# Selecting from crystals of space group P-3m1 by formation energy

Which of 12 crystals of space group P-3m1 has a formation energy of -0.75 eV/atom, within 0.10 eV/atom? The formation energy is calculated with PBEsol in the unnamed plane-wave code, one candidate at a time.

The mean atomic mass of each candidate is already known:

```
candidate	mean atomic mass (u)
TlIr2Ge2	147
Hf2CN4	61
In2BSb3	101
Bi2Se	166
ZrTaC2	74
Cs5RbCl6	80
Ce2ZrSe6	94
TiTa2Ru3	119
Hf2CO	96
LaLuAl2O6	46
Y2InN3	56
Sr2TiGeO6	39
```

Earlier results for crystals of space group P-3m1 show that those with a higher mean atomic mass mostly have a higher formation energy, and this guides the choice.

Bi2Se comes first. Its formation energy is -0.17 eV/atom. Too high, so the search moves to a lower mean atomic mass. TlIr2Ge2, at 147 u, gives 0.08 eV/atom. TlIr2Ge2 goes the wrong way, which shows that mean atomic mass is not all that matters. The search continues from here. Since the value is too high, TiTa2Ru3 follows, with its lower mean atomic mass of 119 u. The result is -0.44 eV/atom. A straight line through the last two results puts the target at a mean atomic mass of about 102 u. Of those left, In2BSb3 comes nearest (101 u), and it gives 0.34 eV/atom. Contrary to the rule of thumb, In2BSb3 lands further from the target. Mean atomic mass alone does not decide the outcome, and the search continues. Since the value is too high, Hf2CN4 follows, with its lower mean atomic mass of 61 u. The result is -1.18 eV/atom. By a straight line through the last two results, the target lies at a mean atomic mass of roughly 72 u. Next is ZrTaC2 (74 u), with a result of -0.81 eV/atom. This crystal is the one that was looked for, so the search ends here.